Our aim was to find a candidate among 9 crystals that contain oxygen with a minimum optical phonon frequency within 3.0 cm⁻¹ of 37.9 cm⁻¹. The calculations were done one crystal at a time in VASP with PBE+D3.

The table below lists the mean atomic mass of each candidate, which we already know.

| candidate | mean atomic mass (u) |
|---|---|
| BaSnO3 (cubic perovskite) | 60.8 |
| KNa2AgO2 (I4mm) | 37.5 |
| Na2TlAgO2 (I4mm) | 65.0 |
| Mg3ZnO4 (Cmmm) | 25.3 |
| CuAgO (Cmme) | 62.5 |
| Na2InAgO2 (I4mm) | 50.1 |
| HgSnCO (R3m) | 86.8 |
| ZnCdO2 (P3m1) | 52.4 |
| GaInCu2O4 (P-3m1) | 47.0 |

Our choice was guided by earlier results for crystals that contain oxygen, where those with a higher mean atomic mass mostly have a lower minimum optical phonon frequency.

For Na2TlAgO2, our first candidate, we get a minimum optical phonon frequency of 42.2 cm⁻¹. The value is above the target, so we picked HgSnCO, which has a higher mean atomic mass (86.8 u). Its result is 36.2 cm⁻¹. Since this is within the tolerance of the target, we can stop here.